**Matching a wanted work function within films that contain sodium: a computational search**

Among 12 films that contain sodium, we look for a work function of 4.8 eV, allowing 0.1 eV. Candidates are calculated one after another with PBEsol in VASP 6.6.1. Earlier calculations give the mean nearest-neighbour distance of each candidate, listed below.

| candidate | crystal structure | film | mean nearest-neighbour distance (Å) |
|---|---|---|---|
| Na2MgSn(10-10) | P6_3/mmc | 13.0 Å | 3.0218 |
| NaCu4S4(11-20) | P-3m1 | 3.8 Å | 2.1887 |
| Na2LiSbO4(11-20) | P-6m2 | 5.4 Å | 1.9441 |
| NaLiO4(110) | P2/m | 7.6 Å | 1.6220 |
| NaMnSb(100) | P4/nmm | 10.8 Å | 2.7899 |
| NaPd3(100) | I4/mmm | 7.9 Å | 2.7050 |
| NaCd(010) | Pmmn | 5.2 Å | 3.0819 |
| K2Na3Zn5Sb5(100) | – | 11 Å, K at the surface | 2.8526 |
| NaPrS2(11-20) | R-3m | 8.1 Å | 2.7127 |
| NaMgTl2(001) | – | 8 Å, Mg at the surface | 3.1579 |
| Na6ZnGe2(010) | C2/m | 7.8 Å | 2.7723 |
| NaCo2AgO4(010) | C2/m | 7.2 Å | 1.9578 |

For films that contain sodium, earlier results suggest that the work function is mostly smaller where the mean nearest-neighbour distance is larger, and the search follows this trend.

NaMnSb(100) comes first, and its work function is 3.5 eV. The result is below the target. Next is NaLiO4(110), with a smaller mean nearest-neighbour distance of 1.6220 Å, giving 4.8 eV. That matches the target of 4.8 eV, so this is the crystal sought.